# Locating the pressure at which S (P3_221) attains a prescribed lattice parameter a

We ask what pressure brings the lattice parameter a of S (P3_221) to 4.08 Å, allowing a deviation of 0.02 Å. The answer is sought through calculations with revPBE+D3 in SIESTA. The calculations, however, can be carried out only at the settings 0, 1.5, 3 and 4.5 GPa, and the answer must therefore be sought among these values.

At 0 GPa, the starting point, the result is 4.31 Å.
It is known that pressure usually shortens the lattice parameters. With the current value too high, this fixes the side on which the search must continue, and the run with 3 GPa returned 3.93 Å.
The last two runs, joined by a straight line, suggest that the target is reached at about 1.8 GPa. We therefore take 1.5 GPa, the nearest setting, and obtain 4.08 Å.
This lies within the tolerance, and the search ends here.